Matching a wanted formation energy among crystals of space group Pnma

Among 11 crystals of space group Pnma, we seek one whose formation energy is -1.9520 eV/atom, within 0.1000 eV/atom. Calculations with SevenNet-0+D3(BJ) in SevenNet 0.13.0 check the candidates one at a time.

For each candidate, the table shows its known mean atomic mass.

| candidate | mean atomic mass (u) |
|---|---|
| BaO2 | 56.4 |
| Sb2S3 | 67.9 |
| CsPbBr3 | 116.0 |
| BiSI | 122.6 |
| Mg2SiO4 | 20.1 |
| Sb2Te3 | 125.3 |
| CaF2 | 26.0 |
| Sb2Se3 | 96.1 |
| BiSCl | 92.2 |
| H3OF | 7.6 |
| MgSiO3 | 20.1 |

Earlier results for crystals of space group Pnma show a pattern. Those with a higher mean atomic mass mostly have a higher formation energy. This guides the choice of the next candidate.

The first candidate is Sb2Se3. Its formation energy comes out at -0.3011 eV/atom.

To bring the value down, we need a lower mean atomic mass. CaF2 has 26.0 u and gives -3.9457 eV/atom.

Draw a straight line through the last two points. It reaches the target at a mean atomic mass of roughly 64.3 u. Sb2S3, at 67.9 u, is the closest match left. It gives -0.3965 eV/atom.

A linear estimate points to a mean atomic mass near 49.5 u. The nearest remaining candidate is BaO2, with 56.4 u. Its result is -1.9707 eV/atom.

This is the crystal the search was looking for.